Which of 9 crystals of two elements has a net spin moment per atom of 0.112 μB, within 0.020 μB? To answer this, candidates are calculated one after another using LDA in FLEUR. Prior to these calculations, all structures had been relaxed using PBE+D3(BJ). Earlier calculations give the following values of density of states near the Fermi level for the candidates.

\begin{tabular}{lrr}
\hline
candidate & structure & DOS within 0.2 eV of the Fermi level (states/eV per atom) \\
\hline
FeSe2 & P6\_3/mmc & 0.71 \\
FeSe2 & CdI2 type & 1.07 \\
CoS & P4/nmm & 1.11 \\
VCl3 & R-3 & 0.96 \\
TiCl3 & R-3 & 0.67 \\
VSe2 & R3m & 0.94 \\
MnS & P4/nmm & 0.88 \\
RuS2 & CdI2 type & 1.26 \\
CuCl2 & R-3m & 1.90 \\
\hline
\end{tabular}

The choice is guided by earlier results for crystals of two elements, in which a higher density of states near the Fermi level usually accompanies a smaller net spin moment per atom.

1. The search starts with MnS, which gives 0.497 μB.
2. Since the result is above the target, RuS2 is chosen next for its higher density of states near the Fermi level of 1.26 states/eV per atom. Its result is 0.000 μB.
3. A straight line through the two most recent results gives an estimated density of states near the Fermi level of 1.17 states/eV per atom for the target. CoS, whose density of states near the Fermi level of 1.11 states/eV per atom is the nearest available, gives 0.000 μB.
4. With the value below the target, a candidate with a lower density of states near the Fermi level is needed, and VSe2 (0.94 states/eV per atom) gives 0.116 μB.

This meets the target of 0.112 μB to within tolerance, and the search among the crystals ends.